Which of the crystals of three elements has the wanted mean nearest-neighbour distance?

I have 14 crystals of three elements to choose from and want one with a mean nearest-neighbour distance of 3.19 Å, within 0.03 Å. The mean nearest-neighbour distance is calculated with PBE in the unnamed code, candidate by candidate. The following list shows the mean atomic mass of all candidates, which is available before the search begins.

<table>
<tr><th>candidate</th><th>structure</th><th>mean atomic mass (u)</th></tr>
<tr><td>Cs3CeF6</td><td>Fm-3m</td><td>65.28</td></tr>
<tr><td>GdTaO4</td><td>P2/c</td><td>67.03</td></tr>
<tr><td>Hf5P5O2</td><td>C2/m</td><td>89.94</td></tr>
<tr><td>BaCaSb4</td><td>Pm</td><td>110.74</td></tr>
<tr><td>HfV3Si4</td><td>Pmm2</td><td>55.46</td></tr>
<tr><td>CdPb5Te6</td><td>C2/m</td><td>159.50</td></tr>
<tr><td>NiPtSi2</td><td>Pmc2_1</td><td>77.49</td></tr>
<tr><td>Cd3Ni3Au2</td><td>Pmmm</td><td>113.41</td></tr>
<tr><td>TaW3Si8</td><td>I4/mmm</td><td>79.76</td></tr>
<tr><td>FeCoPt2</td><td>P4/mmm</td><td>126.23</td></tr>
<tr><td>GaAlAs2</td><td>R3m</td><td>61.64</td></tr>
<tr><td>Lu3ZrS4</td><td>Pm-3m</td><td>93.05</td></tr>
<tr><td>ZrHfS4</td><td>P-4m2</td><td>66.33</td></tr>
<tr><td>LiRuSn4</td><td>I4/mcm</td><td>97.14</td></tr>
</table>

Within crystals of three elements, the earlier data show that a higher mean atomic mass usually means a larger mean nearest-neighbour distance. This guides which crystal I look at next. I start with NiPtSi2, whose mean nearest-neighbour distance comes out as 2.34 Å. Since the value is too low, I choose a crystal with a higher mean atomic mass, namely CdPb5Te6 at 159.50 u. Its result is 3.20 Å. This crystal meets the requirement, so no further candidates need to be checked.